# Pressure as a means to set the band gap of MgCN2 (R-3m)

For MgCN2 (R-3m), the band gap is to reach 3.49 eV, within 0.01 eV. The pressure needed for this is found with LDA calculations in CP2K 2026.2. Values can be obtained at 0, 4, 8, 12 and 16 GPa, but not in between.

The first run, at 0 GPa, gives 3.69 eV. Too high a result at the end of the range leaves only one direction open. The first run gave such a result. The next run therefore uses 8 GPa. It yields 3.56 eV. A linear estimate from the last two runs puts the target near 12.3 GPa. The closest available setting is 12 GPa, which gives 3.49 eV. That is within the tolerance, so no further run is needed.